Using PET-OMAD-S in UPET 0.3.1, we look for the strain along [1-100] under uniaxial stress at which the volume per atom of Zn5Te3S2 (R3m) equals 24.296 Å³ to within 0.010 Å³. For this question the available settings are -2.25, -1.5, -0.75 and 0 %. Intermediate values cannot be run.

The search begins at 0 %, with a result of 24.375 Å³.

The result so far is too high, and stretching a crystal usually gives it more volume. On that basis the search continues with -0.75 %, which returns 24.298 Å³. This meets the target of 24.296 Å³ within the tolerance, so no further runs are needed.